Here it is shown how the pressure can be found at which the mean nearest-neighbour distance of WSnO5 (I4mm) equals 1.842 Å to within 0.002 Å. Each run is a calculation with PBE in VASP. Calculations can be run only at the following settings: 0, 3, 6 and 9 GPa.

To begin with, a calculation is made at 0 GPa. It gives 1.872 Å. The result obtained so far is too high. This can be corrected by using the fact that pressure usually brings the atoms closer together. On that basis 3 GPa is chosen, giving 1.861 Å. The next setting is found with a straight line through the last two runs, which meets the target at about 8.2 GPa. At 9 GPa, the nearest setting available, a value of 1.842 Å is obtained. The target is therefore met within the tolerance, and the search ends here after three runs.